**Search for the biaxial strain in the (0001) plane that yields a specified density in TaNbAg2O6 (R3)**

The question addressed here is which biaxial strain in the (0001) plane yields a density of 7.78 g/cm³ for TaNbAg2O6 (R3), within 0.02 g/cm³. It is answered by PBEsol calculations in Quantum ESPRESSO. The settings accessible to the calculations are restricted to 0, +1.5, +3 and +4.5 %.

The first calculation, at 0 %, gives 8.12 g/cm³.

The last value was found to be too high. This points to the side of +1.5 %, because stretching a crystal usually lowers its density, and a value of 8.01 g/cm³ was obtained with that setting.

A linear estimate from the last two runs places the target at about +4.6 %. The calculation is therefore performed at +4.5 %, the closest available setting, and yields 7.79 g/cm³.

This is within the tolerance of the target, 7.78 g/cm³, and the search was ended after three runs.

The calculations discussed in this section are collected below, listed in the order in which they were made.

```json
[
  {"strain (%)": 0, "density (g/cm³)": 8.12},
  {"strain (%)": 1.5, "density (g/cm³)": 8.01},
  {"strain (%)": 4.5, "density (g/cm³)": 7.79}
]
```